Using GPAW and HSE06@PBE, we search for the biaxial strain in its plane at which Tl2O (single layer) reaches a band gap of 1.57 eV within 0.02 eV. All geometries come from an earlier relaxation with r2SCAN. Calculations are available only at the following settings: -3, -1.5, 0, +1.5 and +3 %.

We begin at 0 % and obtain 1.48 eV. The value is too low, but one result does not show the direction. A second run at +3 % gives 1.67 eV. Fitting a straight line to the last two results puts the target at roughly +1.4 %. Running at +1.5 %, the nearest setting, gives 1.58 eV. That value lies close enough to the target of 1.57 eV, and the search stops after three runs.